For SiSb2O7 (P6_3/m), the share of Sb replaced by As giving a lattice parameter a of 5.1053 Å within 0.0100 Å is located by calculations with SevenNet-0 in SevenNet. Calculations are available only at the following settings: 0, 25, 50, 75 and 100 %.

Starting at 75 %, the calculation returns 4.9758 Å. The result falls short of the target. To establish the direction, a second run is made at 50 %. It gives 5.0301 Å. From a straight line through the two latest runs, the target lies at about 15 %. The nearest setting available is 25 %. It gives 5.0861 Å. The direction was correct but the step too small. Continuing to 0 % gives 5.1368 Å. The target of 5.1053 Å falls between the results for 0 % and 25 %, which are neighbouring settings. Both results miss it by more than the tolerance. The nearest is 25 %, which gives 5.0861 Å. On a straight line between the two, the target corresponds to roughly 16 %.